## The band gap across crystals that contain cadmium: finding a match

Our goal is a crystal with a band gap of 2.942 eV, within 0.090 eV, among 11 crystals that contain cadmium. With HSE06 in VASP, we calculate one candidate at a time until we find one.

To guide the choice, the table below lists the mean atomic mass of each candidate, which is already known.

\begin{tabular}{lrr}
\hline
candidate & structure & mean atomic mass (u) \\
\hline
CdGeAsP & Cc & 72.73 \\
Cd4TeSeS2 & Cm & 90.04 \\
MgCd2S3 & Immm & 57.55 \\
Zn4CdTeSe4 & R3m & 81.74 \\
ZnCd3Te3S & Amm2 & 102.18 \\
AlGa2Cd3As3Se3 & Cm & 80.44 \\
InCd2CuSe4 & I-42m & 89.88 \\
Mg4ZnCdO6 & P-3m1 & 30.92 \\
InCdBiTe & R3m & 140.95 \\
CdSiN2 & Pna2\_1 & 42.13 \\
AlCdAgHgTe4 & I-4 & 119.78 \\
\hline
\end{tabular}

Since earlier results for crystals that contain cadmium show that those with a higher mean atomic mass mostly have a smaller band gap, we let the mean atomic mass guide our choice. We start with Cd4TeSeS2, whose band gap comes out as 1.317 eV. That falls short of the target, so we move to CdSiN2, which has a lower mean atomic mass of 42.13 u. The calculation gives 2.908 eV. That makes this crystal the one sought, and no further candidates need to be checked.